To find the share of Ge replaced by Sn at which Ge (diamond) has a lattice parameter a of 6.04 Å (within 0.04 Å), I ran SevenNet-l3i5 calculations in SevenNet. We can run the calculations at 0, 37.5, 50, 75 and 100 % and at no other setting.

The first run, at 75 %, gives 6.39 Å. Too high, and one result says nothing about the direction. The next run, at 100 %, gives 6.65 Å. Linearly, the last two runs point to about 41 %. The nearest setting is 37.5 %, and the calculation there gives 6.05 Å. The value is acceptably close to 6.04 Å, so no further runs are needed.

All runs mentioned so far are collected below in the order they were run.

```
share replaced (%)  a (Å)
75                   6.39
100                  6.65
37.5                 6.05
```